We search 11 crystals that contain selenium for a minimum direct gap of 1.449 eV, within 0.060 eV, calculating one candidate at a time with LAK in VASP 6.6.1. All structures had been relaxed with r2SCAN+rVV10 before the properties were calculated with a different method.

For each candidate, the mean atomic mass is known in advance, as the following table shows.

```
candidate          mean atomic mass (u)
CdPbSeS (R3m)                     107.7
SnSb2Te2Se2 (R3m)                 110.8
Se2C (Pbcn)                        56.7
Se2C (Cmce)                        56.7
Se2C (Pa-3)                        56.7
PtSeS (P6_3mc)                    102.0
SnSeS (P6_3mc)                     76.6
W2TeSe3 (P3m1)                    122.0
GeSeS (P6_3mc)                     61.2
WMo3Se8 (Imm2)                     92.0
Se2C (Pna2_1)                      56.7
```

Among crystals that contain selenium, a higher mean atomic mass has mostly gone together with a smaller minimum direct gap in earlier results. This trend, which we apply only within crystals that contain selenium, guides our choice.

1. For the first candidate, Se2C (Cmce), the calculation gives 2.263 eV.
2. The value is too high. A higher mean atomic mass should help, so we take SnSeS, whose mean atomic mass is 76.6 u, and obtain 1.638 eV.
3. Since the result is above the target, we turn to a crystal with a higher mean atomic mass, namely WMo3Se8 (92.0 u). It gives 1.441 eV.

The search is thus finished after three runs, since this crystal is the one we set out to find.